### Looking for a crystal with a chosen shear modulus among crystals that contain vanadium

My aim was to find a crystal among 12 crystals that contain vanadium with a shear modulus of 95.32 GPa, allowing a deviation of 6.00 GPa. Each candidate was calculated separately with MACE-MPA-0 in MACE. For each candidate, the volume per atom is known from earlier calculations, as shown in the following table.

| candidate | structure | volume per atom (Å³) |
|---|---|---|
| VTl3Se3S | R3m | 29.06 |
| VMnB2 | Amm2 | 8.57 |
| Hf3VN4 | Pm-3m | 11.14 |
| VCrO3 | R32 | 10.48 |
| NbVO4 | Imm2 | 18.97 |
| TaVO4 | P2_1/c | 11.54 |
| ZrHf2VN4 | Pmm2 | 11.29 |
| VPt4Ge | P-6m2 | 15.39 |
| V3InN4 | Pm-3m | 10.24 |
| ZrV3O8 | C2/m | 11.06 |
| Hf2Ta3V2C7 | R3m | 10.94 |
| ScVGe4 | F222 | 16.23 |

Since earlier results for crystals that contain vanadium show that a larger volume per atom mostly means a lower shear modulus, I used the volume per atom to decide where to look next. The search started with VPt4Ge, whose shear modulus turned out to be 31.13 GPa. The value was too low. I therefore picked VMnB2, with a smaller volume per atom of 8.57 Å³, and got 172.99 GPa. From a linear estimate based on the last two results, the target should lie near a volume per atom of 12.30 Å³. The closest remaining candidate was TaVO4, at 11.54 Å³, which gave 92.86 GPa. This crystal is the one I was looking for, so the search ended there.